Finding the strain along [001] under uniaxial stress that gives TiPd (Pmma) a chosen uniaxial stress

This search uses PBEsol in the unnamed plane-wave code to find the strain along [001] under uniaxial stress at which TiPd (Pmma) reaches a uniaxial stress of -0.88 GPa within 0.20 GPa. Keep in mind that the search is limited to the settings -1, -0.5, +0.5 and +1 %, because runs can only be carried out at these.

At +1 %, the starting point, the calculation yields 1.84 GPa. The result so far is too high. Since more stretching needs more tensile stress, the next setting should lie on the side that corrects this, so we ran +0.5 %, which gave 0.92 GPa. From a linear estimate based on the last two runs, about -0.48 % should reach the target. The closest setting available is -0.5 %, giving -0.92 GPa. This result meets the target within the tolerance, so we stopped the search at this point.